### Which strain along [001] under uniaxial stress gives the wanted volume per atom for Si5Ge2C3 (Cm)

The task is to find the strain along [001] under uniaxial stress at which the volume per atom of Si5Ge2C3 (Cm) reaches 14.48 Å³, within 0.02 Å³. Calculations with PET-OMat-S in UPET answer it. The search is limited to 0, +1.2, +2.4 and +3.6 %. Runs cannot be made at any other setting.

The search starts at 0 %. The result is 14.10 Å³. The value so far is too low. It is known that stretching a crystal usually gives it more volume. The next setting is therefore +1.2 %. It gives 14.21 Å³. The last two runs suggest, on a straight line, a setting of about +4.1 %. The nearest available one is +3.6 %. At +3.6 %, the value is 14.48 Å³. This is within the tolerance. The search ends.